# Search among crystals that contain zinc for a given mean nearest-neighbour distance

Using r2SCAN+rVV10 in VASP, the mean nearest-neighbour distance is calculated for candidates from 11 crystals that contain zinc in turn until one lies within 0.03 Å of 2.29 Å. The following table gives the known mean atomic mass of each candidate.

```
candidate              mean atomic mass (u)
MgZnBrN (R3m)                          45.9
LiZnAs (half-Heusler)                  49.1
NaZnN (half-Heusler)                   34.1
ZnGe2H6 (P2_1/c)                       24.1
LiZnP (half-Heusler)                   34.4
Zn4Te3S (Cm)                           84.5
LiZnN (half-Heusler)                   28.8
ZnCd2Te3 (I-4m2)                      112.2
Zn2AgAu (Heusler)                     108.9
Mg3ZnSe4 (Cmmm)                        56.8
ZnCdCuO3 (P4mm)                        48.2
```

The choice is guided by earlier results for crystals that contain zinc: a larger mean nearest-neighbour distance is mostly found where the mean atomic mass is higher. For the first candidate, ZnCd2Te3, the mean nearest-neighbour distance comes out as 2.74 Å. Above target. Next is Zn4Te3S, chosen for its lower mean atomic mass (84.5 u), with the result 2.49 Å. Fitting a straight line to the last two points gives a target mean atomic mass near 62.3 u. Mg3ZnSe4, with 56.8 u, is the nearest candidate left and gives 2.69 Å. Against the trend, Mg3ZnSe4 moves the result away from the target. The search continues, with mean atomic mass treated as a guide rather than a rule. Since the value is above the target, a crystal with a lower mean atomic mass is chosen next. This is ZnGe2H6 (24.1 u), which gives 1.64 Å. On a linear estimate, the target corresponds to a mean atomic mass of about 44.3 u. Among the candidates not yet tried, MgZnBrN is closest with 45.9 u. Its result is 2.28 Å. The result matches the target of 2.29 Å within the tolerance, so this crystal is the one sought.